This brief records a search among 13 films that contain nitrogen for an ionisation energy of 5.997 eV (tolerance 0.100 eV). Each candidate is calculated in turn with SIESTA 5.4.2 at the LDA level. The structures used here are those obtained from an earlier relaxation with PBEsol. Previous calculations give the following band gaps for the candidates.

| candidate | crystal structure | film | band gap (eV) |
|---|---|---|---|
| ZnSiN2(11-20) | R-3m | 8.5 Å | 1.5 |
| AlGaInN3(010) | Cm | 14.7 Å | 1.4 |
| Si2GeN4(010) | P2_1/m | 5.9 Å | 1.6 |
| MgGeN2(100) | Pna2_1 | 5.5 Å | 1.5 |
| AlN(10-10) | wurtzite | 10.8 Å | 2.8 |
| AlGa2N3(11-20) | P3m1 | 6.3 Å | 2.0 |
| In3AsN2(100) | Imm2 | 7.5 Å | 0.6 |
| Y2ScInN4(11-20) | R3m | 5.0 Å | 0.6 |
| AlGaAsN(11-20) | P3m1 | 5.3 Å | 0.8 |
| YSc2InN4(100) | I-4m2 | 6.9 Å | 0.8 |
| Ge3N4(0001) | – | 8 Å, N at the surface | 0.7 |
| Ge2N2O(010) | Cmc2_1 | 5.8 Å | 1.5 |
| Si2CN4(100) | Aea2 | 5.5 Å | 3.4 |

Earlier results for films that contain nitrogen show that those with a larger band gap mostly also have a higher ionisation energy. This relation guides the choice of the next candidate. The first result, for ZnSiN2(11-20), is 5.504 eV. The last value being too low, AlGa2N3(11-20) follows, with a larger band gap of 2.0 eV. It returns 6.019 eV. This candidate satisfies the target within the tolerance, which completes the search after two runs.